This section identifies which of 13 crystals with the Heusler structure has a Young's modulus of 77 GPa, within 6 GPa. The Young's modulus is calculated for one candidate at a time with LDA in GPAW. The mean nearest-neighbour distance of every candidate is known from earlier calculations and is given in the following table.

\begin{tabular}{lr}
\hline
candidate & mean nearest-neighbour distance (Å) \\
\hline
NbAlCu2 & 2.5918 \\
TiZnCu2 & 2.5253 \\
MnCrAl2 & 2.5313 \\
ZrZnAg2 & 2.7840 \\
AlFe2Sn & 2.5378 \\
TiAlCu2 & 2.5543 \\
HfZnCu2 & 2.6057 \\
MgZnCu2 & 2.5530 \\
ScGaAg2 & 2.7780 \\
VGaNi2 & 2.4563 \\
NaLi2P & 2.6513 \\
YAg2Sn & 2.9559 \\
ZrZnCu2 & 2.6211 \\
\hline
\end{tabular}

Earlier results for crystals with the Heusler structure show that those with a larger mean nearest-neighbour distance mostly have a lower Young's modulus. This trend guides the choice of candidates.

1. For the first candidate, VGaNi2, the calculation gives 116 GPa.
2. This is too high, so a crystal with a larger mean nearest-neighbour distance is taken next: AlFe2Sn, whose mean nearest-neighbour distance is 2.5378 Å. It gives 265 GPa.
3. With AlFe2Sn, the result moves away from the target, which shows that the mean nearest-neighbour distance is not all that counts. The search is continued. Since the result is too high, YAg2Sn is chosen next for its larger mean nearest-neighbour distance (2.9559 Å). Its calculation yields 58 GPa.
4. Since the result is too low, ZrZnAg2 is chosen next for its smaller mean nearest-neighbour distance (2.7840 Å). Its calculation yields 76 GPa.

This crystal is therefore the one sought, and the search ends.